# Crystals of space group F-43m screened for a target density

Calculations with PBE (unnamed code) were run on one candidate after the other to find which of 15 crystals of space group F-43m has a density of 2.829 g/cm³, with a tolerance of 0.200 g/cm³.

Below, the candidates are listed together with their mean atomic mass, which is known beforehand.

```
candidate  mean atomic mass (u)
ScGa5S                    60.80
SiSn4                    100.58
Al4Ga3                    45.30
Cd2Se                    101.26
HfH8                      20.73
Ge5Sn                     80.31
Cu2Mo                     74.35
GeCl5                     41.65
Zr4ZnPd                   89.45
Si5N                      25.74
Si4C                      24.87
Pb2Se                    164.46
Li5GaSb2                  43.49
Ca4AlTl                   65.28
KRu4O                     76.56
```

In earlier results for crystals of space group F-43m, a higher mean atomic mass usually came with a higher density. Candidates were selected with this in mind.

The search opens with Cd2Se, whose density comes out at 6.293 g/cm³.

As the value is above the target, Li5GaSb2 is chosen next for its lower mean atomic mass of 43.49 u, and it gives 1.707 g/cm³.

The linear estimate based on the last two results is a mean atomic mass of about 57.62 u. Of the candidates not yet calculated, ScGa5S (60.80 u) lies nearest and yields 3.112 g/cm³.

The value lies above the target. The search therefore moves to Al4Ga3, whose mean atomic mass of 45.30 u is lower, and obtains 2.758 g/cm³.

This matches 2.829 g/cm³ within the tolerance, and the search ends with this crystal.